We want the shear modulus of InN (zinc blende) to be 78.2 GPa, within 3.0 GPa. The question is which share of In replaced by Al gives this. Calculations with PBEsol in GPAW answer it. A calculation is possible at 25, 50, 75 and 100 %, but at no other setting.

Start with 75 %. The calculation returns 95.3 GPa.
We are too high, but one run cannot show the way. The next run is at 50 %. It gives 78.4 GPa.
This is within the tolerance, so the search ends.